# A target lattice parameter b for Na5ReO6 (C2/m) and the share of Na replaced by Li that yields it

The task is to find the share of Na replaced by Li at which Na5ReO6 (C2/m) has a lattice parameter b of 8.9805 Å. A deviation of 0.0500 Å is allowed. Each run uses PBEsol in VASP. Settings in between cannot be run. The allowed settings are 0, 40, 80 and 100 %.

The first setting tried is 100 %. It yields 8.6838 Å. The first run used the setting at one end of the range, and its result was too low. Only settings on one side of it are left. The next run uses 40 %. It gives 9.4606 Å.

A straight line through the last two runs reaches the target at about 77 %. The nearest available setting is 80 %. It gives 8.9890 Å. This value is close enough to the target. No further runs are needed.